## Search among crystals that contain tin for a chosen effective electron mass

Question: which of 12 crystals that contain tin has an effective electron mass of 0.411 mₑ, within 0.040 mₑ? Method: r2SCAN+D3(BJ) in VASP, one candidate per run. Before these calculations, each structure had been relaxed with r2SCAN.

For each candidate, the band gap is known from earlier calculations. The values follow.

```
candidate             band gap (eV)
Cd2Sn2AsP3 (C2)                0.57
ZnCu2SnSeS3 (C2)               0.40
SrCaSn2O6 (Pmma)               2.68
Si2GeSnO8 (P3)                 3.63
Si3SnSe7S (P1)                 2.27
Sn3N4 (I-43d)                  0.55
MgSnAsP (I2_12_12_1)           1.36
SiGeSn2O8 (Pmmm)               1.81
Sn3N4 (P6_3/m)                 0.54
SiSn3Se7S (P1)                 1.98
CsSnP (P4/nmm)                 0.84
Si2Sn2Se7S (P1)                2.03
```

Among crystals that contain tin, those with a larger band gap mostly have a larger effective electron mass. The search uses this as a guide.

MgSnAsP is calculated first. It gives 0.126 mₑ. Too low. Si2Sn2Se7S is chosen next for its larger band gap of 2.03 eV. The result is 0.861 mₑ. A linear estimate from the last two results gives a band gap of about 1.62 eV. The closest remaining candidate is SiGeSn2O8, at 1.81 eV. The result is 0.253 mₑ. The last two points, joined by a straight line, reach the target near a band gap of 1.87 eV. SiSn3Se7S is the nearest candidate left (1.98 eV). It gives 0.330 mₑ. Search closed without a match after four runs. The results so far and the search rule put the wanted band gap between 1.98 eV and 2.03 eV. No untried candidate has a band gap in that interval. The closest result was that of SiSn3Se7S, at 0.330 mₑ.